The question is at which biaxial strain in the (0001) plane the minimum direct gap of MgZnO2 (R-3m) reaches 4.78 eV, within 0.02 eV. I answer it with HSE06@PBE calculations in GPAW. The geometries are those relaxed with PBEsol, a separate step with another method. I can run the calculations at 0, +0.8, +1.6 and +2.4 % and at no other settings.

At 0 %, the first run comes out at 4.85 eV.

The first run was made at an extreme of the available settings, and the value obtained was too high. Only the settings on one side therefore remain, and +0.8 % is taken next. It gives 4.78 eV. That result is close enough to 4.78 eV, and the search ends after two runs.